This section finds the strain along [0001] under uniaxial stress giving TaVC2 (R-3m) a volume per atom of 10.226 Å³, within 0.008 Å³, using TPSS calculations in VASP 6.6.1. Runs exist for 0, +0.75, +1.5 and +2.25 % only. Other settings are not covered.

The search starts at 0 %, which gives 10.123 Å³. The current value is too low. Since stretching a crystal usually gives it more volume, the next setting is +0.75 %, which gives 10.163 Å³. A linear estimate based on the last two runs gives +1.93 %. The closest available setting is +2.25 %. It yields 10.244 Å³. Target bracketed by +0.75 % and +2.25 %. Next run at +1.5 %: 10.204 Å³. The search ends without a match. The target 10.226 Å³ lies between the results for the adjacent settings +1.5 % and +2.25 %, and both are outside the tolerance. +2.25 % comes closest (10.244 Å³). A straight line between the two results gives about +1.91 %.

For reference, the complete list of runs follows, ordered by time of execution.

| strain (%) | volume per atom (Å³) |
|---|---|
| 0 | 10.123 |
| 0.75 | 10.163 |
| 2.25 | 10.244 |
| 1.5 | 10.204 |